We want the share of Ga replaced by Al that brings the mean nearest-neighbour distance of Ga3InAs4 (Amm2) to 2.5127 Å. A deviation of up to 0.0008 Å is accepted. The runs use PET-OMat-S, in UPET. Calculations can be run at 0, 16.7, 50, 83.3 and 100 %, and at no other setting.

To begin, we take 100 %. This yields 2.5019 Å. Starting at an extreme setting gave a value that was too low. Only one direction is now open. The next run uses 83.3 % and returns 2.5028 Å. We have not gone far enough. The next run is at 50 %, a step further on. It returns 2.5050 Å.

Closer, but not there yet. Going further, to 16.7 %, gives 2.5104 Å. A straight line through the last two runs reaches the target at about 3 %. The nearest setting available is 0 %. It gives 2.5142 Å. No setting meets the target. The settings 0 % and 16.7 % are neighbours, and 2.5127 Å falls between their results. Both miss the tolerance. The nearer is 0 %, with 2.5142 Å. Linear interpolation puts the target at roughly 7 %.